## A target formation energy among crystals that contain iron

Calculations with PBE in Quantum ESPRESSO 7.5 are used, one candidate at a time, to find which of 12 crystals that contain iron has a formation energy of -2.37 eV/atom to within 0.10 eV/atom.

For each candidate, the mean nearest-neighbour distance is already known from earlier calculations and is given in the following table.

```
candidate            mean nearest-neighbour distance (Å)
Sc5FeSb3 (P6_3/mcm)                               2.8088
FeNiPdIr (Pmmm)                                   2.6202
FeCoPt (P3m1)                                     2.5121
FeNiPtRe (Pmmm)                                   2.5906
MnFeNi6 (Fm-3m)                                   2.5140
Li2MnFeO4 (P2)                                    1.9989
FeB (I4_1/amd)                                    1.9678
LaFe4P12 (Im-3)                                   2.2958
Mn2FePt9 (P4/mmm)                                 2.7594
Sr2LaFeO6 (R-3)                                   2.0694
Fe2Ni5Ir (I4/mmm)                                 2.5398
Sr3FeWO7 (I4mm)                                   2.1027
```

Among crystals that contain iron, a larger mean nearest-neighbour distance has mostly gone with a higher formation energy in earlier results, and the choice of candidates follows this.

A first calculation for Mn2FePt9 yields -0.32 eV/atom.

Next comes Sr3FeWO7, chosen for its smaller mean nearest-neighbour distance of 2.1027 Å because the last result was too high, and it yields -2.38 eV/atom.

This crystal is therefore the one that was sought.